**A crystal with a given bulk modulus among crystals of three elements**

Search over 12 crystals of three elements for a bulk modulus of 215 GPa within 7 GPa. Method: PBE in the unnamed plane-wave code, one candidate per run. Volume per atom for each candidate, from earlier calculations:

```
candidate,structure,volume per atom (Å³)
Ga3As2P,P3m1,22.7
ScInN2,P3m1,15.2
ZrSn3S8,R-3m,24.5
FeCoSi4,Imma,12.9
Ti2Sn3O10,Cmmm,11.8
MnCdTe2,R3m,34.0
LiY6In,P-6m2,29.4
MgZnSe2,R3m,25.2
YAl5N6,C2/m,9.6
GaAlN2,R-3m,9.1
SrTiO3,cubic perovskite,12.2
Sc2Sn2Te5,Cm,32.2
```

Guide: for crystals of three elements, earlier results show a lower bulk modulus mostly where the volume per atom is larger.

The first run, for LiY6In, gives 39 GPa. Too low, hence GaAlN2, with volume per atom 9.1 Å³, which is smaller. It gives 232 GPa. By a straight line through the last two results, the target lies at a volume per atom of about 10.9 Å³, so Ti2Sn3O10 (11.8 Å³) is next: 187 GPa. A straight line through the last two results puts the target at a volume per atom of about 10.1 Å³. Nearest among those left is YAl5N6 (9.6 Å³), which gives 216 GPa. This is the crystal sought. The search took four runs.